The aim is to find the strain along [010] under uniaxial stress that brings the volume per atom of Ta2W3MoN6 (Amm2) to 10.802 Å³, within a tolerance of 0.010 Å³. The calculations are carried out with PBE in VASP. The accessible settings are limited to 0, +1.5, +3 and +4.5 %, and the answer is therefore confined to these values.

The first run, at +3 %, gave 10.711 Å³. Given that stretching a crystal usually gives it more volume, a value that is too low indicates on which side the next setting should lie. Accordingly, +4.5 % was chosen and gave 10.799 Å³. The target is thus met within the tolerance, and the search concludes.